The aim of this series is to determine at which biaxial strain in the (11-20) plane the in-plane stress of AlAgO2 (P6_3/mmc) reaches −3.613 GPa, within 0.700 GPa. Calculations with r2SCAN+D3(BJ) in the unnamed code are used to answer this. The available settings are limited to -1.5, -0.75, +0.75 and +1.5 %, and calculations at intermediate values are not possible.

The initial run was made at −1.5 % and produced −7.312 GPa. It is established that more stretching needs more tensile stress. Given that the value so far is too low, the next setting to examine is +0.75 %, and its result is 3.300 GPa.

A straight line through the last two runs reaches the target at about −0.72 %. The nearest available setting is −0.75 %, which gave −3.537 GPa. This value agrees with the target of −3.613 GPa within the tolerance, and the search ends here.